**Finding the right share of In replaced by Ga for the formation energy of In4Te2SeS (single layer)**

In this part we want to find the share of In replaced by Ga at which the formation energy of In4Te2SeS (single layer) reaches -0.428 eV/atom, within 0.002 eV/atom. To answer this we ran calculations with PBE in GPAW 26.7.0. Only the settings 0, 25, 50, 75 and 100 % were possible for the runs.

The first run, at 25 %, gives -0.436 eV/atom. Since this is too low and we do not yet know which way the value changes, we also ran 0 %, which gives -0.428 eV/atom. That lies within the tolerance of the target, so no more runs are needed.